Among 9 films with (0001) faces, we look for a surface energy of 0.6 J/m² within 0.1 J/m². Candidates are run one after another with PBE+D3(BJ) in CP2K 2026.2.

The table below lists the mean nearest-neighbour distance for each candidate, as known from earlier calculations.

| candidate | crystal structure | film | mean nearest-neighbour distance (Å) |
|---|---|---|---|
| BaSn3(0001) | P6_3/mmc | 8.1 Å | 3.2486 |
| In2O3(0001) | R-3c | 9.7 Å | 2.1087 |
| Ge3N4(0001) | P6_3/m | 6.2 Å | 1.7995 |
| SiO2(0001) | P3_221 | 5.5 Å | 1.5791 |
| Si3N4(0001) | P6_3/m | 5.9 Å | 1.6645 |
| AlGaO3(0001) | R-3 | 8.8 Å | 1.8700 |
| Te(0001) | P3_121 | 9.9 Å | 2.8477 |
| GeO2(0001) | P3_221 | 5.7 Å | 1.7150 |
| SnO2(0001) | P3_121 | 10.4 Å | 1.9649 |

Guiding the search is a trend seen earlier in films with (0001) faces, whose members with a larger mean nearest-neighbour distance mostly show a lower surface energy.

The first candidate is AlGaO3(0001), with a surface energy of 1.4 J/m². The value lies above the target. Next is In2O3(0001), whose mean nearest-neighbour distance of 2.1087 Å is larger, and it gives 1.3 J/m². Too high. Moving to a larger mean nearest-neighbour distance, we try Te(0001) (2.8477 Å) and get 0.6 J/m². Here the search ends, since this is the crystal that was looked for.